## Searching crystals of space group P-6m2 that contain chlorine for a target formation energy

Among 8 crystals of space group P-6m2 that contain chlorine, we search for one whose formation energy is -1.231 eV/atom within 0.030 eV/atom. The candidates are calculated one by one with PBE, using ABINIT. The candidates and their mean nearest-neighbour distance, as known from earlier calculations, are these:

| candidate | mean nearest-neighbour distance (Å) |
|---|---|
| YBe2N2Cl | 2.01 |
| Cs6S2ICl | 3.46 |
| Cs6IClO2 | 3.08 |
| Be2InN2Cl | 1.98 |
| Cs6Se2ICl | 3.57 |
| Be2GaN2Cl | 1.92 |
| LaBe2N2Cl | 2.06 |
| LuBe2N2Cl | 1.99 |

In crystals of space group P-6m2 that contain chlorine, as earlier results show, the formation energy mostly decreases as the mean nearest-neighbour distance becomes larger. This served as our guide in the search.

First we calculate Be2GaN2Cl and obtain -0.427 eV/atom.

To bring the value down, we take Cs6S2ICl, which has a larger mean nearest-neighbour distance (3.46 Å). This gives -1.233 eV/atom.

This is the crystal we were looking for, so the search ends here.